Which of 11 crystals that contain indium has a band gap of 0.6 eV, within 0.1 eV? To find out, we calculate the band gap for one candidate after another with rSCAN in GPAW 26.7.0. The geometries were taken from an earlier relaxation with r2SCAN. Each candidate's mean atomic mass is known in advance, as shown in the following table.

| candidate | mean atomic mass (u) |
|---|---|
| Zr2InC (P6_3/mmc) | 77 |
| GaIn2AsP2 (P3m1) | 73 |
| In2BAsP2 (Imm2) | 63 |
| Sc3Al2InN6 (C2) | 32 |
| InS (I4/mcm) | 73 |
| In2ICl (P4/mmm) | 98 |
| Al2GaInSb4 (P3m1) | 91 |
| InS (wurtzite) | 73 |
| ScTa2InO8 (Cm) | 54 |
| GaIn2As2N (I-4m2) | 77 |
| Al2InAsP2 (P3m1) | 51 |

Earlier results for crystals that contain indium show that those with a higher mean atomic mass mostly have a smaller band gap, and this guides which candidate to try next. The search begins with Al2GaInSb4, at 0.3 eV. Below target. The next choice is Zr2InC, with a lower mean atomic mass of 77 u. Its result is 0.0 eV. For Zr2InC the result went away from the target despite its mean atomic mass, a reminder that the rule of thumb is only rough. The search continues. Because the result is too low, we choose In2BAsP2 next, whose mean atomic mass of 63 u is lower. Its value is 0.5 eV. That matches the target of 0.6 eV closely enough, and this crystal is the one the search was after.